## Finding a target minimum direct gap within crystals that contain germanium

Among 13 crystals that contain germanium, I search for a minimum direct gap of 0.89 eV within 0.09 eV, using PBE+D3 in CP2K for one candidate after another. The mean nearest-neighbour distance of each candidate is known from earlier calculations and is listed below.

```json
[
  {"candidate": "SiGeO4 (Cmmm)", "mean nearest-neighbour distance (Å)": 1.82},
  {"candidate": "Ge2CO2 (I-4m2)", "mean nearest-neighbour distance (Å)": 1.86},
  {"candidate": "BaGeO3 (R32)", "mean nearest-neighbour distance (Å)": 2.11},
  {"candidate": "PbGeO3 (R32)", "mean nearest-neighbour distance (Å)": 2.07},
  {"candidate": "SiGeAs2Cl2 (C2)", "mean nearest-neighbour distance (Å)": 2.18},
  {"candidate": "ZnGeO3 (R3c)", "mean nearest-neighbour distance (Å)": 1.92},
  {"candidate": "GeSn3O8 (P2/m)", "mean nearest-neighbour distance (Å)": 2.02},
  {"candidate": "Si3Ge3N8 (R3)", "mean nearest-neighbour distance (Å)": 1.77},
  {"candidate": "SiGeO4 (Pc)", "mean nearest-neighbour distance (Å)": 1.66},
  {"candidate": "GePbF8 (C2/m)", "mean nearest-neighbour distance (Å)": 1.91},
  {"candidate": "GeSnF8 (C2/m)", "mean nearest-neighbour distance (Å)": 1.88},
  {"candidate": "GeO2 (P4_12_12)", "mean nearest-neighbour distance (Å)": 1.77},
  {"candidate": "Si2GeSnO8 (P3)", "mean nearest-neighbour distance (Å)": 1.66}
]
```

In earlier results for crystals that contain germanium, the minimum direct gap mostly falls as the mean nearest-neighbour distance rises, so a larger mean nearest-neighbour distance points to a smaller minimum direct gap. I picked candidates on that basis.

1. My first calculation is for GeO2 and gives 3.16 eV.
2. Too high, so next comes BaGeO3 with a larger mean nearest-neighbour distance of 2.11 Å, giving 0.94 eV.

So this crystal is the one I was looking for, found after two runs.